Which of 15 crystals that contain indium comes to a band gap of 2.379 eV, within 0.200 eV, is found by calculating the candidates one after another with HSEsol in VASP. The crystal structures used here had been relaxed beforehand with a different method, PBE.

The following table shows the mean atomic mass of each candidate, a property available before the search begins.

| candidate | mean atomic mass (u) |
|---|---|
| Sc7InN8 (P2/m) | 33.8 |
| InF3 (ReO3 type) | 43.0 |
| ScAlIn2N4 (P3m1) | 44.7 |
| Sc4AlInN6 (C2) | 33.8 |
| GaIn3P4 (Pm) | 67.3 |
| Al2GaInSb4 (P-4m2) | 90.7 |
| Y2InN3 (P-3m1) | 55.8 |
| NaSrIn3P4 (P-43m) | 64.3 |
| Rb2InAuBr6 (Fm-3m) | 96.2 |
| ScAlInN3 (P3m1) | 38.1 |
| AlIn5Sb4As2 (P3m1) | 103.2 |
| ScInN2 (R3m) | 46.9 |
| ScInSi2O7 (C2) | 29.8 |
| YSc2Al2InN6 (C2) | 36.0 |
| ScIn3O6 (P-3m1) | 48.5 |

The choice of candidates is guided by what earlier results show for crystals that contain indium: a higher mean atomic mass usually comes with a smaller band gap.

The first candidate is GaIn3P4, whose band gap comes out at 1.229 eV.

The last result lies below the target, which calls for a lower mean atomic mass. The candidate ScIn3O6, at 48.5 u, yields 2.308 eV.

This is close enough to the target of 2.379 eV, so this crystal is the one the search was looking for, found after two runs.